The aim is to find the biaxial strain in the (001) plane at which the strain normal to the plane of ZrHfO4 (P2_1/c) equals -3.1 % to within 0.3 %. Calculations were performed with CHGNet 0.3.0 in the chgnet package. The computed settings are restricted to -3, -1.5, +1.5 and +3 %.

A first run was made at +1.5 %. It gives -1.5 %.

The result is too high. The side of the next step is fixed by the fact that a crystal that is stretched in a plane usually gets thinner across it, and the run at +3 % gave -3.0 %.

This meets the target within the tolerance, so the search terminates.